### Which of the crystals of three elements has the wanted Young's modulus

Here the candidates are 11 crystals of three elements, and the target is a Young's modulus of 262.0 GPa within 9.0 GPa. We compute it with SevenNet-l3i5 in SevenNet 0.13.0 for one crystal at a time.

Earlier calculations give the volume per atom of each candidate, as listed in the table below.

| candidate | structure | volume per atom (Å³) |
|---|---|---|
| TaNb5Fe7 | R3m | 14.220 |
| Ni4Si3Ge | Pm | 12.509 |
| Ni3Se2S | P3m1 | 16.980 |
| NbGa2W5 | P-4m2 | 16.084 |
| NbNi2Rh | P4/mmm | 13.459 |
| Ta2GeC | P3m1 | 16.694 |
| MnGeO4 | Cmmm | 9.853 |
| Zr3NbN4 | Pm-3m | 11.955 |
| Hf4ZnPt | C2/m | 19.836 |
| In8PN7 | Cm | 17.166 |
| NiPdSn8 | C222 | 23.967 |

What we know from crystals of three elements is that a larger volume per atom tends to come with a lower Young's modulus. The choice of candidates follows from this. For TaNb5Fe7, the first crystal we calculate, the Young's modulus is 173.5 GPa. With the value too low, the next choice is MnGeO4, which has a smaller volume per atom of 9.853 Å³ and gives 265.7 GPa. The search ends here, since this is the crystal we wanted.